The search covers 11 crystals of space group P4/mmm that contain carbon and seeks a shear modulus of 90.5 GPa, within 6.0 GPa. The shear modulus of each candidate is calculated separately with MACE-MPA-0 in MACE.

Earlier calculations give the formation energy of each candidate, listed in the following table.

\begin{tabular}{lr}
\hline
candidate & formation energy (eV/atom) \\
\hline
ZrVSiC & -0.16 \\
FeRe2SnC & 0.29 \\
Cd2AgCCl & 0.29 \\
HfNbCN & -1.20 \\
Fe4Co4CN & 0.07 \\
Ta2NbVC4 & -0.59 \\
HfTaSiC & -0.24 \\
Ti2TaNbC4 & -0.78 \\
ZrTaC2 & -0.78 \\
HfTaC2 & -0.87 \\
TiTaC2 & -0.82 \\
\hline
\end{tabular}

Within crystals of space group P4/mmm that contain carbon, earlier results link a higher formation energy to a smaller value of shear modulus in most cases. The candidates are chosen accordingly.

First, ZrTaC2 is calculated, giving a shear modulus of 218.6 GPa. Too high a value calls for a higher formation energy, so Fe4Co4CN (0.07 eV/atom) follows. It gives 100.0 GPa. To bring the value down, the next candidate is FeRe2SnC, with a higher formation energy of 0.29 eV/atom. Its result is 88.2 GPa. This crystal matches the target 90.5 GPa, so the search stops here after three runs.